# Which strain along [010] under uniaxial stress gives Ti3VO8 (C2/m) the mean nearest-neighbour distance we want

The question here is at which strain along [010] under uniaxial stress the mean nearest-neighbour distance of Ti3VO8 (C2/m) reaches 1.9379 Å, within 0.0010 Å. We answer it with PBEsol calculations in SIESTA 5.4.2. Only a fixed set of settings is available for runs, namely -1.5, 0, +1.5 and +3 %.

Starting at +1.5 %, we get 1.9328 Å. The value so far is too low. Since stretching a crystal usually moves its atoms apart, the next setting to try is +3 %, and it gives 1.9382 Å. With 1.9382 Å at +3 %, we are within range of 1.9379 Å. The search needed two runs. Interpolating between the runs, we would expect exactly 1.9379 Å at about +2.92 %.